The task was to set the thickness of a film with (100) faces so that NbAsP (C2/m) had a surface energy of 1.42 J/m², within 0.01 J/m². Calculations with PBE in Quantum ESPRESSO answered it. Runs were possible only at 4, 8, 12.1 and 16.1 Å.

The search began at 16.1 Å, which gave 1.47 J/m². The first run had used the setting at one end of the range. Its result was too high. Only settings on one side were left. The next was 8 Å. It gave 1.41 J/m². The target was 1.42 J/m², and this result fell within the tolerance. The search ended.